**Finding the biaxial strain in the (11-20) plane that gives MnBiO3 (R3m) the wanted volume per atom**

The task was to determine the biaxial strain in the (11-20) plane that brings the volume per atom of MnBiO3 (R3m) to 12.66 Å³ within 0.02 Å³. I used PBE in VASP for this. As it stands, we can compute results at -3, -2, -1 and 0 % and at no other settings.

The calculation at -1 %, the first of the series, gave 12.81 Å³. It is known that stretching a crystal usually gives it more volume. As the value was too high, the next run used -2 %, and the result was 12.65 Å³. As this is within the tolerance, no further runs were needed. The search took two runs in total. If one interpolates between the runs, a value of exactly 12.66 Å³ corresponds to about -1.94 %.